Using HSE06 in VASP 6.6.1, we calculate the minimum direct gap of one candidate at a time, looking among 11 crystals of space group P3m1 that contain germanium for one that gives 0.88 eV within 0.20 eV. Before these calculations, the crystal structures had been relaxed with a different method, PBEsol.

Before starting, it helps to list what we already know: the mean atomic mass of every candidate.

| candidate | mean atomic mass (u) |
|---|---|
| GeSn2Te2S | 100 |
| SrAlGeH | 47 |
| CaGeBH | 31 |
| BaGeCO | 59 |
| Si7Ge | 34 |
| Si11Ge | 32 |
| HfSiGe2O8 | 40 |
| Si3Ge13 | 64 |
| GeSiC2 | 31 |
| Ge2SnTe3 | 108 |
| Ge2TeSe | 88 |

When we look at earlier results for crystals of space group P3m1 that contain germanium, a higher mean atomic mass tends to go with a smaller minimum direct gap. That gives us a sensible way to choose. First up is SrAlGeH, for which we obtain 1.78 eV. To bring the value down toward the target, we try Si3Ge13, with a higher mean atomic mass of 64 u. The result is 0.75 eV. This is within the tolerance of the target, so this crystal is the one we were looking for.